# Locating a target minimum direct gap among crystals of space group C2/m

The question here is which of 10 crystals of space group C2/m has a minimum direct gap of 0.694 eV, within 0.070 eV. The minimum direct gap is calculated with rev-vdW-DF2 in CP2K, one candidate at a time.

Earlier calculations give the mean nearest-neighbour distance for every candidate, as listed in the following table.

```
candidate   mean nearest-neighbour distance (Å)
Ge6Te2SeS3                                2.723
GeSn3O4                                   2.098
NaN3                                      1.506
GaAuCl4                                   2.450
SiGe4                                     2.447
Ti2Sn3S10                                 2.496
HfSn2S6                                   2.585
PtSnSe3S                                  2.533
Sc2Al2GaN5                                2.078
AlPN2                                     1.725
```

Earlier results for crystals of space group C2/m show that those with a larger mean nearest-neighbour distance mostly have a smaller minimum direct gap. This guides the choice of the next candidate. Starting with GaAuCl4, we obtain 1.074 eV. Being above the target, this points to a larger mean nearest-neighbour distance, so we try PtSnSe3S at 2.533 Å. It yields 0.738 eV. This crystal is the one we were looking for, found after two runs.